Finding the pressure that gives Ta3VO10 (Pm) a chosen volume per atom

At which pressure does the volume per atom of Ta3VO10 (Pm) come to 13.418 Å³, within 0.030 Å³? The following runs with revPBE+D3(BJ)-ATM in the unnamed code settle this. The workflow can run calculations only at 0, 2.5, 5 and 10 GPa.

A first run at 0 GPa yields 13.615 Å³. The current value is too high. Since pressure lowers the volume per atom, the next setting has to lie on the side that corrects this, which is 2.5 GPa. It gives 13.414 Å³. The value of 13.414 Å³ at 2.5 GPa lies within the tolerance, so we stop here. It took two runs to reach 13.418 Å³.